The question here is at which strain along [100] under uniaxial stress the volume per atom of TiAl (P4/nmm) reaches 16.05 Å³, within 0.01 Å³. Calculations with PBEsol in GPAW 26.7.0 are used to answer it. Calculations are available only at the following settings: -1.5, -1, -0.5 and 0 %.

A first calculation at 0 % yields 16.14 Å³. With the result too high, we can rely on a simple physical fact: stretching a crystal usually gives it more volume. The setting that this suggests next is -0.5 %, and it gives 16.10 Å³.

A linear estimate from the last two points puts the target near -1.13 %, so we run at -1 %, the closest setting, and obtain 16.05 Å³. That is close enough to the target of 16.05 Å³, and the search stops.